### Finding the strain along [11-20] under uniaxial stress that gives SrZn2Sb2 (P-3m1) a chosen volume per atom

The aim is to find the strain along [11-20] under uniaxial stress that brings the volume per atom of SrZn2Sb2 (P-3m1) to 26.296 Å³, to within 0.030 Å³. Calculations use PBEsol in VASP 6.6.1. Runs can only be done at -3, -1.5, 0, +1.5 and +3 %.

We start at 0 % and obtain 26.461 Å³. It is known that stretching a crystal usually gives it more volume. As the current value is too high, the search moves to -3 % and obtains 26.125 Å³.

Drawing a straight line through the last two points puts the target near -1.5 %. We run the closest available setting, -1.5 %, and get 26.283 Å³. That is close enough to the target of 26.296 Å³, and the search stops here.

Each of the runs just described is listed below, in the order in which it was made.

```
strain (%)  volume per atom (Å³)
0                         26.461
-3                        26.125
-1.5                      26.283
```